At what share of Co replaced by Rh does the mean nearest-neighbour distance of AlCo (CsCl type) reach 2.50 Å, within 0.01 Å? We answer this with PET-OMAD-S calculations in UPET 0.3.1. The calculations can be done at 0, 33.3, 66.7 and 100 %. No other settings are available.

First run: at 100 %, we get 2.57 Å. Since the first setting was at the end of the list and gave a value that is too high, the remaining settings all lie on one side. We take 33.3 %. The result is 2.45 Å.

A straight line through the last two runs reaches the target at about 61 %. The nearest available setting is 66.7 %. It gives 2.50 Å. That falls within the tolerance. We are done after three runs.